At what pressure does the density of CO2 (rutile) come to 1.968 g/cm³, within 0.030 g/cm³? I answered this with HSE06+D3 calculations in VASP. For this part of the report, the only settings that could be modelled were 0, 1.5, 3 and 6 GPa.

The search began with a run at 0 GPa, giving 1.613 g/cm³. It is known that pressure raises the density. As the result up to this point was too low, this pointed towards 1.5 GPa, which gave 1.840 g/cm³. A straight line through the last two runs reaches the target at about 2.3 GPa. The nearest available setting is 3 GPa, which gives 1.984 g/cm³. This is close enough to 1.968 g/cm³ to meet the tolerance, and so the search ended.

All the calculations mentioned so far are collected in the table below, in chronological order.

| pressure (GPa) | density (g/cm³) |
|---|---|
| 0 | 1.613 |
| 1.5 | 1.840 |
| 3 | 1.984 |